# Finding the biaxial strain in the (001) plane that gives TaNbO5 (Pm) a chosen volume per atom

At which biaxial strain in the (001) plane does the volume per atom of TaNbO5 (Pm) come to 14.48 Å³, within 0.03 Å³? This is answered with calculations using PET-OMat-S in UPET. The choice is limited to 0, +1, +2 and +3 %, because runs were possible only at these settings.

We start at 0 %, which gives 14.29 Å³. Up to this point the value was too low. It is known that stretching a crystal usually gives it more volume, so the search moved to +2 % and obtained 14.68 Å³.

A linear estimate from the last two runs puts the target at about +1.0 %, so the next run is at +1 %, the nearest setting available. It gives 14.48 Å³. This meets the target within the tolerance, which ended the search.